The density of ScVSi2 (Pmn2_1) should come to 4.141 g/cm³, within 0.010 g/cm³. Calculations in Quantum ESPRESSO 7.5 with PBE show at which biaxial strain in the (001) plane this happens. Runs are possible only at -2, -1, 0, +1 and +2 %.

At +1 %, the first result is 4.029 g/cm³. The value so far is too low. Since stretching a crystal usually lowers its density, the next run uses 0 %. It gives 4.087 g/cm³. A straight line through the last two results puts the target at roughly -0.9 %. At -1 %, the nearest setting available, the value is 4.145 g/cm³. The result is close enough to the target of 4.141 g/cm³. The search stops here.

Here are the runs, listed in the order in which they were carried out.

| strain (%) | density (g/cm³) |
|---|---|
| 1 | 4.029 |
| 0 | 4.087 |
| -1 | 4.145 |